### Finding the biaxial strain in the (010) plane that gives CaZrO3 (Cm) a chosen mean nearest-neighbour distance

For CaZrO3 (Cm), the mean nearest-neighbour distance should reach 2.1147 Å, within 0.0005 Å. The biaxial strain in the (010) plane needed is found with MACE-MPA-0 in MACE. The choice is limited to -2.4, -1.6, -0.8 and 0 %, since runs are possible only there.

Starting at -2.4 %, the value is 2.1058 Å. So far the result is too low, and stretching a crystal usually moves its atoms apart. The search therefore continues with -0.8 %, giving 2.1124 Å. A linear estimate from the last two runs puts the target near -0.24 %. The closest available setting is 0 %, which gives 2.1149 Å. This is within the tolerance, so the search ends after three runs.